The question was at which strain along [0001] under uniaxial stress the volume per atom of CdSe (wurtzite) reaches 28.362 Å³, within 0.020 Å³. We answered it with PBEsol calculations in VASP. Runs were only possible at 0, +1, +2 and +3 %.

At +3 %, the first calculation gave 28.560 Å³. Because stretching a crystal usually gives it more volume and the last result was too high, the next setting followed directly: +2 %. Its run gave 28.455 Å³.

The last two runs, joined by a straight line, pointed to about +1.1 %. The next run was at +1 %, the nearest available setting, and gave 28.352 Å³. The value was within the tolerance, so we stopped after three runs.